The question here is at which biaxial strain in the (001) plane the band gap of InP (zinc blende) reaches 1.234 eV, within 0.006 eV, and we answer it with G0W0@LDA calculations in ABINIT 10.8.3. The starting point is a set of structures relaxed with PBEsol, a different method from the one behind these results. Keep in mind, though, that runs are possible at -1.5, -0.75, 0, +0.75 and +1.5 % and nowhere in between.

The first run is at -1.5 %, and it comes out at 1.261 eV.

The first run lay at the limit of the available settings, and its value is too high. Of the settings left, -0.75 % is taken next. The result is 1.250 eV.

Drawing a straight line through the last two points puts the target near +0.34 %, so we go to 0 %, the closest available setting, and get 1.236 eV.

This lands close enough to 1.234 eV, so we are done after three runs.